## Screening crystals that contain zinc for a wanted band gap

For a set of 12 crystals that contain zinc, the task is to find one with a band gap of 3.212 eV, within 0.060 eV. Candidates are calculated one by one with PBEsol in Quantum ESPRESSO. For each candidate, the mean nearest-neighbour distance was already available from earlier calculations:

| candidate | mean nearest-neighbour distance (Å) |
|---|---|
| K4ZnP2 (R-3m) | 2.80 |
| TiZnPd2 (Heusler) | 2.66 |
| ZnIn4P4S (R3m) | 2.47 |
| LiZnSb (half-Heusler) | 2.72 |
| NaZn2 (P6/mmm) | 2.74 |
| ZnHg2TeSe2 (Immm) | 2.77 |
| MgZn8CdSe10 (Pm) | 2.45 |
| LaZn (CsCl type) | 3.19 |
| ZnNiCu2 (P4/mmm) | 2.50 |
| Mg3Zn2CdSe6 (P3m1) | 2.51 |
| ZnCdC2O6 (R-3) | 1.47 |
| Zn4Se3S (P-43m) | 2.37 |

Among crystals that contain zinc, a larger mean nearest-neighbour distance has mostly come with a smaller band gap in earlier results. The search used this to decide which candidate to try.

1. The first calculation, for MgZn8CdSe10, gives 1.137 eV.
2. This is too low, so a crystal with a smaller mean nearest-neighbour distance is next: ZnCdC2O6, whose mean nearest-neighbour distance is 1.47 Å. It gives 3.240 eV.

The search stopped here, since this crystal gives the required value within the tolerance.